Let us find, among 14 films with (11-20) faces, one whose surface energy is 0.470 J/m² within 0.090 J/m². We calculate the candidates one by one with PBE in Quantum ESPRESSO. We start from the mean nearest-neighbour distance of the candidates, which earlier calculations provide:

```
candidate	crystal structure	film	mean nearest-neighbour distance (Å)
HfNbN2(11-20)	P-6m2	9.1 Å	2.1469
HgCdSe2(11-20)	P3m1	8.8 Å	2.6348
SnGeSiC(11-20)	P3m1	3.7 Å	2.0034
Zn3CdO4(11-20)	P3m1	6.7 Å	1.9564
Cd4Te3Se(11-20)	R3m	4.6 Å	2.7241
TaN(11-20)	WC type	8.9 Å	2.1604
Al2Ga3P5(11-20)	R3m	7.8 Å	2.3543
ScInN2(11-20)	R-3m	4.9 Å	2.2042
Ni2SeS(11-20)	P-6m2	3.6 Å	2.2544
ZrTiGe2(11-20)	R-3m	3.8 Å	2.5429
NaCrSeS(11-20)	R3m	5.5 Å	2.4864
SnPb2Se2S(11-20)	P3m1	8.6 Å	2.7730
KScTeS(11-20)	R3m	6.1 Å	2.7332
YInN2(11-20)	R-3m	5.2 Å	2.2469
```

For films with (11-20) faces, earlier results show the mean nearest-neighbour distance and the surface energy mostly moving in opposite directions, so a larger mean nearest-neighbour distance suggests a lower surface energy. That guides our choice.

As a first try we take ZrTiGe2(11-20). The calculated surface energy is 1.651 J/m². Since the result exceeds the target, the next candidate has a larger mean nearest-neighbour distance. This is SnPb2Se2S(11-20) (2.7730 Å), which gives 0.204 J/m². Drawing a straight line through the last two points, we expect the target near a mean nearest-neighbour distance of 2.7307 Å. The closest candidate left is KScTeS(11-20), at 2.7332 Å. Its result is 0.433 J/m². The result is close enough, so the search can stop here with this crystal.